## Finding the strain along [001] under uniaxial stress at which CaSe (rock salt) reaches a target mean nearest-neighbour distance

For CaSe (rock salt), the strain along [001] under uniaxial stress is sought at which the mean nearest-neighbour distance comes to 2.9596 Å, with a tolerance of 0.0005 Å. Each run is an optB88-vdW calculation in CP2K. Calculations are available only at 0, +0.75, +1.5 and +2.25 %.

The initial run is made at +2.25 % and gives 2.9535 Å. A value that is too low at the extreme setting of the range leaves only one direction open. The search continued with +1.5 % and obtained 2.9564 Å.

A linear estimate from the last two runs places the target near +0.67 %. The closest setting that can be used is +0.75 %, and it yields 2.9595 Å. With this result inside the tolerance, the search is complete.